This section searches 9 crystals of space group P-3m1 for a density of 3.505 g/cm³ within 0.100 g/cm³, calculating one candidate at a time with optB88-vdW in CP2K. The table below gives the known mean atomic mass of every candidate.

```
candidate  mean atomic mass (u)
ZrTiS4                    44.56
YAl2Si2                   39.81
TiNbAlC                   44.94
MoSeS                     68.99
Rb2PtC2                   78.01
K2PtC2                    59.46
Na2PtC2                   53.02
Zr2CN                     52.12
Zr2HfN3                   67.16
```

Within crystals of space group P-3m1, those with a higher mean atomic mass have in earlier results mostly shown a higher density. The next candidate is chosen with this in mind. The search begins with Zr2CN. Its density is 6.780 g/cm³. The result exceeds the target. The next candidate is therefore YAl2Si2, whose mean atomic mass is lower at 39.81 u. Its result is 3.279 g/cm³. Joining the two most recent results by a straight line indicates a mean atomic mass of about 40.60 u. Among those left, ZrTiS4 (44.56 u) lies nearest and gives 3.504 g/cm³. The crystal thus meets the target of 3.505 g/cm³, and no further candidate is examined.